At what biaxial strain in the (001) plane does the mean nearest-neighbour distance of MgF2 (rutile) reach 1.948 Å, to within 0.003 Å? This is answered with a series of PBEsol calculations in the unnamed code. Only the settings -3.6, -2.4, -1.2 and 0 % are available for runs in this workflow.

The search begins with a run at 0 %. The result is 1.990 Å. Because stretching a crystal usually moves its atoms apart and the current value is too high, the workflow selects -1.2 % as the next setting. It returns 1.968 Å. A straight line through the last two runs reaches the target at about -2.3 %. The nearest available setting is -2.4 %, which gives 1.947 Å. This meets the target of 1.948 Å within the tolerance, which concludes the search.